Exercise: searching crystals that contain zinc for a wanted minimum direct gap

This example searches among 12 crystals that contain zinc. The goal is a minimum direct gap of 2.703 eV, within 0.100 eV. Each run calculates one candidate with LDA in SIESTA. The structures used here come from an earlier relaxation with PBE. For every candidate we already know the mean atomic mass. The table gives it.

\begin{tabular}{lrr}
\hline
candidate & structure & mean atomic mass (u) \\
\hline
InGaZnO4 & R3m & 44.85 \\
MgZnSeS & P3m1 & 50.18 \\
Zn3SiO5 & P4/nmm & 33.80 \\
MgZnO2 & Amm2 & 30.42 \\
Zn8Te3Se4S & P3m1 & 78.36 \\
MgZn2SnO4 & C2/m & 42.22 \\
ZnAl4CdO8 & F-43m & 29.55 \\
Mg3ZnO4 & I4/mmm & 25.29 \\
Ba2ZnMoO6 & Fm-3m & 53.20 \\
ZnCd4Te5 & Imm2 & 115.30 \\
Zn3Cd2SeS4 & R3m & 62.82 \\
MgZn7O8 & Pm & 38.12 \\
\hline
\end{tabular}

Among crystals that contain zinc, a higher mean atomic mass mostly goes with a smaller minimum direct gap. This is known from earlier results, and it guides our choice. The search begins with MgZn7O8, which gives 1.060 eV. The result lies below the target. So we turn to ZnAl4CdO8, which has a lower mean atomic mass of 29.55 u. Its value is 3.103 eV. By a linear estimate, the target needs a mean atomic mass of about 31.23 u. The nearest crystal left is MgZnO2, with 30.42 u. Its value is 2.708 eV. The search ends here, since this crystal is the one we looked for.